**The strain along [11-20] under uniaxial stress at which Ge (P6_3/mmc) reaches a given volume per atom**

To find the strain along [11-20] under uniaxial stress at which Ge (P6_3/mmc) has a volume per atom of 24.15 Å³ (within 0.02 Å³), calculations were run with PBE using CP2K. The data set contains runs for -2.25, -1.5, -0.75 and 0 %, and for no other settings.

At -0.75 %, the first calculation gives 24.04 Å³. So far the value is too low. It is known that stretching a crystal usually gives it more volume. This points to 0 % as the next setting, and the run there gives 24.16 Å³. Since this falls within the tolerance, the search is complete. For exactly 24.15 Å³, interpolation between the runs gives a setting of about -0.063 %.